This search looks for a crystal among 10 crystals of space group R3 whose minimum optical phonon frequency comes to 171.52 cm⁻¹, to within 3.00 cm⁻¹. Each is calculated in turn with PET-OMat-S in UPET 0.3.1.

For each candidate, bulk modulus is already known from earlier calculations:

| candidate | bulk modulus (GPa) |
|---|---|
| ScAlBi2O6 | 112 |
| Si11Sn | 80 |
| Fe4Si3Pb | 129 |
| Ti2ZnNiO6 | 172 |
| Fe4Si3Ge | 197 |
| BaHfMn2O6 | 110 |
| FeCuSn2O6 | 147 |
| AlGa5N6 | 172 |
| Ru4Ge3Sn | 157 |
| Sc2AlGaO6 | 189 |

For crystals of space group R3, a higher bulk modulus has mostly gone with a higher minimum optical phonon frequency in earlier results. That trend steers the selection. Run 1, Fe4Si3Pb: 98.03 cm⁻¹. Result too low. Next candidate Fe4Si3Ge, bulk modulus 197 GPa, higher than before. Result 171.42 cm⁻¹. Match found after two runs: this is the crystal that was sought.